## Finding the thickness of a film with (11-20) faces that gives AlAs (wurtzite) a target ionisation energy

We want the ionisation energy of AlAs (wurtzite) to come to 6.288 eV, give or take 0.020 eV, and we look for the thickness of a film with (11-20) faces that does this. Each run is a PBE0@PBE calculation in GPAW 26.7.0. Before these calculations, the structures had been relaxed with PBEsol, which is not the method used for the values here. Only 4, 8, 12 and 16 Å can be chosen as settings for a run.

We start at 4 Å and obtain 6.534 eV. With the first run at one end of the range giving too high a value, the search can only continue toward the other end. The next step is 12 Å, which yields 6.165 eV. The target is bracketed by 4 Å and 12 Å. A run at 8 Å, between the two, gives 6.276 eV. Since this lies within the tolerance, we stop here.